## Screening films that contain indium by ionisation energy

13 films that contain indium are candidates. Target ionisation energy: 4.951 eV, within 0.060 eV. Each is calculated in turn with LDA in CP2K 2026.2. The input structures are PBE relaxed structures. From earlier calculations, the candidates have the following band gaps.

| candidate | crystal structure | film | band gap (eV) |
|---|---|---|---|
| Al2GaInN4(11-20) | P3m1 | 8.1 Å | 1.250 |
| AlIn2AsP2(11-20) | P3m1 | 6.2 Å | 0.634 |
| Al2Ga2InSb5(11-20) | R3m | 8.9 Å | 0.736 |
| GaInAsP(100) | Pmn2_1 | 8.3 Å | 1.138 |
| Ga2In3As4P(100) | Imm2 | 6.3 Å | 0.328 |
| AlGaIn2N4(11-20) | P3m1 | 8.4 Å | 0.744 |
| In2SbP(110) | – | 8 Å, Sb at the surface | 0.534 |
| InN(110) | zinc blende | 7.1 Å | 0.595 |
| ScZnInO4(11-20) | R3m | 5.2 Å | 1.519 |
| Al5InN6(10-10) | P31m | 14.4 Å | 2.471 |
| InAlSb2(11-20) | P3m1 | 4.5 Å | 1.476 |
| GaIn3Sb4(010) | Cm | 6.9 Å | 0.228 |
| InAgS2(11-20) | R-3m | 7.6 Å | 2.417 |

Among films that contain indium, a larger band gap has mostly gone with a higher ionisation energy in earlier results. The choice follows this.

Run 1 is Al5InN6(10-10), with ionisation energy at 6.277 eV. To bring the result down, AlGaIn2N4(11-20) was tried, having a smaller band gap of 0.744 eV. It gives 5.676 eV. The result is too high, so GaIn3Sb4(010) follows, its band gap smaller at 0.228 eV. Result 4.796 eV. By a straight line through the last two points, the target lies near 0.319 eV in band gap. Ga2In3As4P(100) (0.328 eV) is nearest and gives 5.029 eV. For the wanted crystal, the search rule and the results so far give a band gap between 0.228 eV and 0.328 eV. All untried candidates lie outside this range, so the search ends without a match. Ga2In3As4P(100) came closest, at 5.029 eV.